**Search among films that contain tungsten for a target density of states near the Fermi level**

The question was which of 13 films that contain tungsten has a density of states near the Fermi level of 0.54 states/eV per atom, within 0.03 states/eV per atom. We calculated the density of states near the Fermi level for one candidate at a time with PBE in Quantum ESPRESSO 7.5. The mean nearest-neighbour distance of each candidate was already known from earlier calculations and is listed below.

| candidate | crystal structure | film | mean nearest-neighbour distance (Å) |
|---|---|---|---|
| TiTa2W3(100) | P2/m | 5.6 Å | 2.61 |
| WP2(010) | Cmc2_1 | 11.2 Å | 2.29 |
| GaW4S8(001) | F-43m | 14.7 Å | 2.34 |
| WSi2(110) | I4/mmm | 13.7 Å | 2.56 |
| AlWN2(11-20) | P3m1 | 7.5 Å | 1.89 |
| HfWN2(11-20) | P-6m2 | 3.7 Å | 2.04 |
| WP(100) | Pnma | 5.8 Å | 2.44 |
| NbW2Mo(010) | Imm2 | 6.8 Å | 2.72 |
| TaWMo2(010) | – | 9 Å, W at the surface | 2.72 |
| Ta2WMo2(100) | C2/m | 6.5 Å | 2.64 |
| TaWN2(11-20) | P3m1 | 7.7 Å | 1.99 |
| FeWMo(001) | – | 13 Å, W at the surface | 2.59 |
| NbW6(110) | C2/m | 13.2 Å | 2.68 |

We used a trend from earlier results for films that contain tungsten: those with a larger mean nearest-neighbour distance mostly have a higher density of states near the Fermi level.

A first calculation for WP2(010) gave 0.38 states/eV per atom. This was too low, so a crystal with a larger mean nearest-neighbour distance came next: GaW4S8(001), whose mean nearest-neighbour distance is 2.34 Å. It gave 0.48 states/eV per atom. Following a straight line through the last two points, we aimed for a mean nearest-neighbour distance of about 2.37 Å. The nearest remaining crystal, WP(100) at 2.44 Å, gave 0.55 states/eV per atom. This crystal met 0.54 states/eV per atom, which ended the search after three runs.